In this example, the pressure is sought at which the mean nearest-neighbour distance of Al5BN6 (P3m1) reaches 1.8002 Å, within 0.0010 Å. The question is answered by calculations with MACE-MPA-0 in MACE. Calculations can be run only at the following settings: 0, 2.5, 5, 7.5 and 10 GPa.

First, the calculation is run at 0 GPa, giving 1.8119 Å. The result obtained so far is too high. This can be corrected by using the fact that pressure usually brings the atoms closer together. On that basis 5 GPa is chosen, giving 1.7977 Å. The target is enclosed by the results at 0 GPa and 5 GPa. For this reason 2.5 GPa, between them, is tried next. It gives 1.8047 Å. No available setting gives a result within the tolerance. The target, 1.8002 Å, falls between the results of 2.5 GPa and 5 GPa, which are adjacent settings. Of these, 5 GPa comes closest, with 1.7977 Å. If a straight line is drawn between the two results, it meets the target at roughly 4.1 GPa.